# Screening crystals of space group C2/m for a given density

The task is to find, among 14 crystals of space group C2/m, one with a density within 0.50 g/cm³ of 15.62 g/cm³. Each candidate requires a separate PET-OMat-S calculation in UPET 0.3.1. Values of mean atomic mass, already known for all candidates, are as follows.

| candidate | mean atomic mass (u) |
|---|---|
| Li2AlNiO4 | 20.4 |
| Ti4CoIr7 | 133.0 |
| YIn3N4 | 61.2 |
| NbW6 | 170.8 |
| ZrHf7C8 | 89.8 |
| ZrHf2Sn3N8 | 65.5 |
| Cr3Se4 | 67.4 |
| Ni2AsP | 55.8 |
| Li3Al2GaO6 | 20.0 |
| Li2ScGaO4 | 24.1 |
| Ti3Co4Ag | 60.9 |
| Hf2Nb4C3 | 85.0 |
| Cs3La2LuS6 | 87.0 |
| Ag3W5 | 155.4 |

Earlier results for crystals of space group C2/m show that those with a higher mean atomic mass mostly have a higher density. This guides the choice of the next candidate.

1. The first run, on ZrHf2Sn3N8, yields 7.99 g/cm³.
2. The value is below the target, which calls for a higher mean atomic mass. Ag3W5, at 155.4 u, gives 15.55 g/cm³.

This is the crystal sought. The search is complete after two runs.